Reaching a target volume per atom in Sb3As (R-3m) by adjusting the biaxial strain in the (0001) plane

The target is a volume per atom of 30.47 Å³ for Sb3As (R-3m), with a tolerance of 0.05 Å³. Runs with PBE in VASP 6.6.1 are made at different values of the biaxial strain in the (0001) plane until it is met. Runs can be carried out at -1.5, 0, +1.5 and +3 %, and at no other setting.

Starting at 0 %, the calculation returns 29.77 Å³. The value so far is too low. It is known that stretching a crystal usually gives it more volume. The next run therefore uses +1.5 %, which gives 30.15 Å³. Drawing a straight line through the two latest points places the target near +2.8 %. The run is made at +3 %, the nearest available setting, and gives 30.49 Å³. The target of 30.47 Å³ is thus met within the tolerance. The search ends after three runs.